Which share of C replaced by B gives Nb2Si3C5 (Imm2) the wanted lattice parameter b

The question is at which share of C replaced by B the lattice parameter b of Nb2Si3C5 (Imm2) reaches 16.7496 Å, within 0.0300 Å. I answered it with r2SCAN calculations in the unnamed code. Runs are restricted to the following settings: 0, 4, 10 and 20 %.

The first run, at 10 %, gives 16.3582 Å. The value is below the target. With a single point the direction is unknown, so I tried 0 % next, which gives 16.0868 Å. A linear estimate from the last two points puts the target near 24.4 %. The closest setting that can be run is 20 %, and it gives 16.7292 Å. That meets the target within the tolerance, and the search ends there.